Which of these 9 sheets that contain zinc has an ionisation energy of 4.357 eV, within 0.050 eV? I calculated the ionisation energy with PBE in CP2K 2026.2, one candidate at a time.

The table below gives the band gap of each candidate, taken from earlier calculations.

| candidate | band gap (eV) |
|---|---|
| ZnAl2S4 | 1.59 |
| ZnAl2O4 | 1.76 |
| Sc2ZnSe4 | 1.15 |
| MgZnO2 | 1.32 |
| ZnGeI4 | 1.74 |
| ZnO | 0.73 |
| ZnSnI4 | 1.59 |
| ZnCl2 | 4.44 |
| ZnAl2Se4 | 1.02 |

In earlier results for sheets that contain zinc, the ionisation energy is mostly higher when the band gap is larger. This trend guides the choice. For ZnCl2, the first one I calculated, the ionisation energy is 7.956 eV. Too high. I moved to ZnO, whose band gap is smaller at 0.73 eV, and got 4.381 eV. This is the crystal I was looking for, so the search ends here.